**Identification of a crystal with a prescribed elastic constant C33 among crystals of space group R3m that contain sulfur**

Which of 12 crystals of space group R3m that contain sulfur has an elastic constant C33 of 88.8 GPa, within 4.0 GPa, is examined here with MACE-MPA-0 in MACE 0.3.16, the elastic constant C33 being calculated for one candidate at a time. The mean nearest-neighbour distance of each candidate, known from earlier calculations, is listed in the following table.

```
candidate,mean nearest-neighbour distance (Å)
InCdSbS,2.65
BaMgSO,2.58
Sn4Te3S5,2.70
ZnHg4S5,2.52
BePbS2,2.31
Mg5Se2S3,2.50
SrMgSO,2.51
PtPbTeS,2.74
GdAgS2,2.58
CaMgSO,2.43
CoAgSO,2.25
ZnPbSeS,2.54
```

Among crystals of space group R3m that contain sulfur, a larger mean nearest-neighbour distance has been found in earlier results to go mostly with a lower elastic constant C33, and the selection was guided accordingly.

1. The search is begun with GdAgS2, giving 35.8 GPa.
2. This result is too low, so a crystal with a smaller mean nearest-neighbour distance is taken next: CaMgSO, with a mean nearest-neighbour distance of 2.43 Å. It gives 159.2 GPa.
3. A straight-line estimate through the latest two results gives a mean nearest-neighbour distance of about 2.52 Å. Of the candidates not yet calculated, ZnHg4S5 lies nearest, at 2.52 Å, and yields 91.4 GPa.

The target of 88.8 GPa is reached within the tolerance, and the search was completed after three runs with this crystal.